### Finding a target mean nearest-neighbour distance among crystals of three elements

I am searching 13 crystals of three elements for a mean nearest-neighbour distance of 2.4689 Å, within 0.0500 Å, calculating one candidate at a time with SevenNet-0 in SevenNet 0.13.0. The table below gives the mean atomic mass of each candidate, which I already had.

```
candidate          mean atomic mass (u)
RbTa2O5 (Cmmm)                    65.92
GaIn3Sb4 (Pm-3m)                 112.65
NiRuGe2 (P4/mmm)                  76.26
AlPO4 (C222_1)                    20.33
TiNbO4 (Cmmm)                     34.13
MoSiO4 (Cmmm)                     31.34
Hf2N2O (Cmc2_1)                   80.20
MnAu2Sn (Heusler)                141.90
Ba2CuS3 (P-6)                     72.40
SnPbTe2 (R-3m)                   145.28
Ag4BC3 (P-6m2)                    59.79
Ga7Sb2P5 (R3m)                    63.32
Cu2SeS (P3m1)                     59.53
```

For crystals of three elements, earlier results suggest that when the mean atomic mass is higher, the mean nearest-neighbour distance is mostly larger as well. That guides my next pick.

For NiRuGe2, the first candidate, the result is 2.6212 Å. That is too high, so next is a crystal with a lower mean atomic mass: Ga7Sb2P5, at 63.32 u. It gives 2.4033 Å. The linear estimate from the last two results is a mean atomic mass of about 67.22 u. The closest remaining candidate is RbTa2O5, at 65.92 u, which gives 2.1247 Å. Against the rule of thumb, RbTa2O5 took the result further from the target, which shows the mean atomic mass is not all that matters. To bring the value up I chose Ba2CuS3, whose mean atomic mass of 72.40 u is higher. Its result is 2.4798 Å. Good enough: this crystal meets the target, and it took four runs.